Which biaxial strain in the (001) plane gives In2CdSe4 (P-42m) an effective hole mass of 0.74 mₑ, within 0.01 mₑ? We address this with PBEsol calculations in VASP. Calculations are available only at -0.5, 0, +0.5 and +1 %.

We start at -0.5 %. This gives 0.72 mₑ. At the edge of the available range, the first setting gives a value below the target. The search is thus restricted to one side. Setting +0.5 % is tried next and yields 0.77 mₑ. A linear estimate places the target near -0.10 %. The closest available setting is 0 %. The run gives 0.74 mₑ. With this result inside the tolerance, the search stops.